### A worked search: Debye temperature across crystals that contain calcium

We have 11 crystals that contain calcium. We want one with a Debye temperature of 485.29 K, give or take 20.00 K. Each candidate is calculated in turn, using MACE-MPA-0 in MACE 0.3.16.

Earlier calculations give the volume per atom of each candidate. They are listed below.

| candidate | volume per atom (Å³) |
|---|---|
| Ca2Ag2SbAs (Pmm2) | 25.05 |
| Ca10ZnCdO12 (C2/m) | 13.73 |
| CaLa2SiO6 (R-3) | 12.58 |
| SrCaSn2O6 (Pmm2) | 13.83 |
| Ca4ZnO5 (I4/mmm) | 13.40 |
| Ca2Cr2O5 (P4/mmm) | 12.42 |
| CaCoSO (Cmcm) | 16.25 |
| Ca2MgSe3 (Cc) | 32.69 |
| Ca3TiO5 (I4/mcm) | 13.65 |
| BaCaLi2H6 (Fm-3m) | 11.47 |
| K2Ca2AsP (P4mm) | 31.90 |

For crystals that contain calcium, past results show a trend. When the volume per atom is larger, the Debye temperature is mostly lower. We let this guide the search.

1. First up: Ca2Cr2O5. We get a Debye temperature of 507.60 K.
2. Since the value exceeds the target, the next candidate should have a larger volume per atom. This is Ca4ZnO5, at 13.40 Å³, which yields 609.27 K.
3. Ca4ZnO5 did not behave as the rule of thumb predicts. Its result lies further from the target. So more than the volume per atom is at play. On to the next step. Since the value exceeds the target, the next candidate should have a larger volume per atom. This is CaCoSO, at 16.25 Å³, which yields 352.28 K.
4. From a straight line through the last two results, we expect the target near a volume per atom of 14.77 Å³. Among those left, SrCaSn2O6 is nearest, with 13.83 Å³. There we get 491.13 K.

That is our crystal. In total we made four runs.